Using MACE-MPA-0 in MACE, we calculate the elastic constant C44 of 14 crystals that contain nitrogen one at a time until we find one at 124.90 GPa, within 6.00 GPa.

Previous calculations supply the formation energy of each candidate. They are summarised in the following table.

| candidate | formation energy (eV/atom) |
|---|---|
| Y2Sc2GaN5 (R3m) | -1.4182 |
| ScInN2 (P4/mmm) | -0.8030 |
| Ba6GaN5 (P6_3/mcm) | -0.4490 |
| ZrTiMo4N6 (P3m1) | -0.6787 |
| HfTi2CN2 (P-3m1) | -1.5193 |
| Y2ScAlN4 (R3m) | -1.5177 |
| ScSn3N4 (Pm-3m) | 0.0354 |
| HfTi2NbN4 (P4/mmm) | -1.5791 |
| Ti4CN3 (P-3m1) | -1.4482 |
| AlIn3Sb3N (P3m1) | 0.1229 |
| RbScFeN2 (P-4m2) | -0.5379 |
| Al3In2BN6 (P3m1) | -0.5813 |
| ZrTiNbN3 (P3m1) | -1.4808 |
| Hf4CN3 (Pm-3m) | -1.6710 |

A useful guide comes from earlier results for crystals that contain nitrogen: where the formation energy is higher, the elastic constant C44 is mostly lower.

The search begins with HfTi2CN2, with an elastic constant C44 of 185.49 GPa. Too high. We therefore moved to a higher formation energy and took ScInN2, with -0.8030 eV/atom. It yields 119.74 GPa. With this value inside the tolerance, the search is complete and this crystal is the answer.